**Search among crystals that contain gallium for a specified minimum direct gap**

Among 13 crystals that contain gallium, the one with a minimum direct gap of 1.70 eV, within 0.10 eV, was sought. The minimum direct gap was calculated for one candidate at a time with HSE06@PBE in GPAW 26.7.0. Prior to these calculations, the structures were relaxed with r2SCAN. Each candidate's mean atomic mass, known beforehand, is shown below.

| candidate | structure | mean atomic mass (u) |
|---|---|---|
| AlGaIn2S6 | P1 | 51.87 |
| ZnAlGaO4 | I-4 | 32.30 |
| AlGa2N3 | P3m1 | 34.74 |
| Al2Ga2GeO8 | C2/m | 30.31 |
| GaAlN2 | C2/m | 31.18 |
| Al3Ga2InN6 | Cm | 34.94 |
| ZnGa2S4 | I-42m | 47.58 |
| Ga2InP3 | Cmc2_1 | 57.86 |
| ZnGaInTe4 | I-4 | 108.62 |
| GaInN2 | R3m | 53.14 |
| GaInP2 | R3m | 61.62 |
| AlGa3As3P | Cm | 61.49 |
| Al3GaH12 | R-3m | 10.17 |

For crystals that contain gallium, earlier results indicate that the minimum direct gap is mostly smaller where the mean atomic mass is higher. This was taken into account when the candidates were chosen.

The search was begun with Al3GaH12, for which 4.30 eV was obtained. This result is too high, so a candidate with a higher mean atomic mass was taken next: AlGa3As3P, with a mean atomic mass of 61.49 u. It gave 1.74 eV. This crystal is thus the one that was looked for, and no further candidates were calculated.